Search among sodium-doped crystals for a target change in volume per atom

Which of 13 sodium-doped crystals reaches a change in volume per atom of -0.751 %? A deviation of up to 0.100 % is accepted. The candidates are calculated one after the other, using PET-OMat-S+D3(BJ) in UPET 0.3.1. Input data: the distance to the site's neighbours of each candidate, from earlier calculations.

```
candidate  crystal structure                      defect  mean distance to neighbours (Å)
Ca2Nb2O7               Fd-3m  Na-doped, cell of 44 atoms                           2.3912
InCdAgSe3                 Cm  Na-doped, cell of 36 atoms                           2.7393
InSe                     R3m  Na-doped, cell of 28 atoms                           2.8982
LiAlO2              P4_12_12  Na-doped, cell of 32 atoms                           2.1912
Mg2IBr3                 P3m1  Na-doped, cell of 24 atoms                           2.8342
LiHF2                   R-3m  Na-doped, cell of 64 atoms                           2.2180
GaN                 wurtzite  Na-doped, cell of 36 atoms                           2.2137
CsRb3H4                Pm-3m  Na-doped, cell of 32 atoms                           2.6830
InAs             zinc blende  Na-doped, cell of 32 atoms                           2.7109
Sr3Sc2O6              I4/mmm  Na-doped, cell of 33 atoms                           2.6454
InN                 wurtzite  Na-doped, cell of 48 atoms                           2.3037
Li7TaO6                   R3  Na-doped, cell of 28 atoms                           2.1813
SiC                   P6_3mc  Na-doped, cell of 32 atoms                           2.2082
```

Guide for the search: earlier results for sodium-doped crystals. In these, the change in volume per atom is mostly smaller where the distance to the site's neighbours is larger.

First, Na-doped Ca2Nb2O7 is tried. Its change in volume per atom is 0.396 %.

Since the value is too high, Na-doped Sr3Sc2O6 follows. Its distance to the site's neighbours of 2.6454 Å is larger. The calculation gives -0.744 %.

Its value meets the target of -0.751 % within the tolerance. The search stops with this crystal.